Target: band gap of 1.143 eV ± 0.070 eV among 9 crystals of space group Cm. Candidates are calculated one by one with TPSS in VASP. Geometry relaxation was done separately, with PBEsol. Known mean atomic mass of each candidate:

```
candidate     mean atomic mass (u)
Ge2Bi2Te3Se2                 122.7
YSc3AlInN6                    37.5
Y3Sc2InN6                     46.3
Ge2Bi2Se5                    106.5
BaSrTi2O6                     41.7
ScAl4InN6                     29.3
Al3Ga2BSb6                    80.1
Al2GaIn5Sb8                  104.5
Sc3AlIn2N6                    39.6
```

For crystals of space group Cm, earlier results link mean atomic mass and band gap: where the mean atomic mass is higher, the band gap is mostly smaller. This sets the order of the search.

The first candidate is Al2GaIn5Sb8. Its band gap comes out as 0.000 eV. Too low, so a crystal with a lower mean atomic mass is next: Y3Sc2InN6 (mean atomic mass 46.3 u). It gives 0.485 eV. To bring the value up, ScAl4InN6 is chosen for its lower mean atomic mass (29.3 u). Result: 2.864 eV. Drawing a straight line through the last two results gives about 41.6 u for the mean atomic mass. Of those left, BaSrTi2O6 (41.7 u) is nearest: 2.025 eV. Outcome of the search: no match. By the guiding rule and the data, the wanted mean atomic mass lies between 41.7 u and 46.3 u, and no untried candidate has a value between these two. Runs made: four runs. Closest value: 0.485 eV, for Y3Sc2InN6.